### Volume per atom of InAsO4 (Cmmm) as a function of pressure

This record follows a search for the pressure that brings the volume per atom of InAsO4 (Cmmm) to 10.906 Å³, within 0.030 Å³. All runs used PBE in VASP 6.6.1. Keep in mind that runs exist for 0, 2.5, 5 and 10 GPa only.

Starting at 5 GPa, we obtain 11.211 Å³. Given that the value is too high and that pressure lowers the volume per atom, the appropriate next setting is 10 GPa. It yields 10.921 Å³. This meets the target within the tolerance. In total the search took two runs.